At which biaxial strain in the (100) plane does the density of IrSnO4 (Cmmm) reach 8.41 g/cm³, within 0.02 g/cm³? Calculations with MACE-MPA-0 in MACE should answer this. The choice is limited to 0, +1, +2 and +3 %. Settings in between can't be run.

The first run, at 0 %, gives 8.67 g/cm³.

The value so far is too high. Since stretching a crystal usually lowers its density, the next setting to try is +2 %. It gives 8.42 g/cm³.

This meets the target, and we stop.